# Exercise: choosing among crystals of space group Immm that contain silicon by minimum optical phonon frequency

Among 8 crystals of space group Immm that contain silicon, we seek a minimum optical phonon frequency of 94 cm⁻¹, within 2 cm⁻¹. Each trial is one SevenNet-l3i5 calculation in SevenNet.

Below, mean nearest-neighbour distance for each candidate, taken from earlier calculations.

| candidate | mean nearest-neighbour distance (Å) |
|---|---|
| Co2PtSi6 | 2.335 |
| NiPt2Si6 | 2.389 |
| NiRu2Si6 | 2.338 |
| ZrCo2Si6 | 2.388 |
| TiSi2 | 2.642 |
| WMo3Si8 | 2.606 |
| Co3Ni2Si10 | 2.301 |
| TiNbSi2 | 2.622 |

Earlier results for crystals of space group Immm that contain silicon show that a larger mean nearest-neighbour distance mostly goes with a higher minimum optical phonon frequency. This guides the choice.

First, Co3Ni2Si10. Its minimum optical phonon frequency comes out as 77 cm⁻¹. Since the value is too low, NiRu2Si6 follows, its mean nearest-neighbour distance being larger at 2.338 Å. It yields 95 cm⁻¹. The search ends here: this crystal is the one sought, after two runs.